Among 10 crystals of three elements, a crystal with a formation energy of -1.743 eV/atom (tolerance 0.050 eV/atom) was sought. Each candidate was calculated in turn with PBE in SIESTA. Known values of the mean atomic mass for the candidates are tabulated below.

| candidate | structure | mean atomic mass (u) |
|---|---|---|
| Ta3Nb4P7 | C2/m | 80.81 |
| Co2Ir2Ru | I4/mmm | 120.68 |
| AlInSe3 | R3c | 75.74 |
| Y5Pd2Bi | I4/mcm | 108.29 |
| Hf2CN | Pmmn | 95.75 |
| Sc2Sn2O7 | Fd-3m | 39.94 |
| AlBiO4 | P3_221 | 49.99 |
| Ti4CN3 | P4/mmm | 30.69 |
| Zn4SeO3 | Amm2 | 48.56 |
| ReMoO6 | P4/mmm | 47.27 |

For crystals of three elements, earlier results indicated that the formation energy was mostly higher where the mean atomic mass was higher. The search made use of this. A first calculation for Zn4SeO3 returned -1.188 eV/atom. To bring the value down, a lower mean atomic mass was needed. Ti4CN3, at 30.69 u, was calculated and returned -1.715 eV/atom. The result met the target of -1.743 eV/atom within the tolerance, so this was the crystal being sought.